Among 8 crystals that contain zinc, a crystal with a band gap of 1.37 eV, within 0.05 eV, was sought by calculating the band gap of one candidate after another with AM05 in Elk. Before the calculations, the structures were relaxed with PBE. Each candidate's mean atomic mass, which is known in advance, appears in the following table.

| candidate | structure | mean atomic mass (u) |
|---|---|---|
| ZnCd3S4 | P-43m | 66.4 |
| LaZn | CsCl type | 102.1 |
| ZnSe | wurtzite | 72.2 |
| ZnHgTeSe | R3m | 118.1 |
| ZnTe | zinc blende | 96.5 |
| ZnTe | wurtzite | 96.5 |
| Mg3ZnSe4 | P-43m | 56.8 |
| ZnCd3Te2Se2 | Cmm2 | 102.0 |

In earlier results for crystals that contain zinc, the band gap mostly falls as the mean atomic mass rises, and this relation guided which candidate came next.

The initial candidate, LaZn, has a calculated band gap of 0.00 eV. Too low a value calls for a lower mean atomic mass, so ZnCd3S4, with 66.4 u, follows and gives 1.19 eV. A linear estimate from the two latest results places the target near a mean atomic mass of 61.0 u. The nearest remaining crystal is Mg3ZnSe4 (56.8 u), which yields 2.07 eV. The search ended without a match. Taken together, the results and the rule that guided the search place the sought crystal at a mean atomic mass between 56.8 u and 66.4 u, yet none of the remaining candidates falls within that interval. The closest value obtained was that of ZnCd3S4, at 1.19 eV.